The pressure is adjusted until the mean nearest-neighbour distance of Sc2TaVAl2As2 (Pm) lies within 0.002 Å of 2.546 Å. Each run uses MACE-MPA-0 as implemented in MACE 0.3.16. The calculations are available only at the following settings: 0, 1.5, 3 and 6 GPa.

A first calculation is made at 0 GPa. It yields 2.582 Å. The value obtained so far was too high. It is known that pressure usually brings the atoms closer together. The next run therefore used 1.5 GPa, on the side this points to. It gave 2.573 Å. A linear estimate puts the target at roughly 6.0 GPa. The nearest setting, 6 GPa, gives 2.545 Å. This result lies within the tolerance, so the search ends here.